Take TaVO5 (Pmn2_1). Which biaxial strain in the (100) plane gives it a minimum direct gap of 1.80 eV, to within 0.01 eV? We'll find out by running PBE in VASP 6.6.1. We can't pick any setting we like. We can run at -3, -1.5, 0, +1.5 and +3 %, and only there.

Start with +1.5 %. It comes out at 1.88 eV. That's too high. One run doesn't tell us which way to go. So we try −1.5 % next. It gives 1.83 eV. A linear estimate from the last two runs says about −3.3 %. Closest available is −3 %. It gives 1.80 eV. That is inside the tolerance. We end the search after three runs.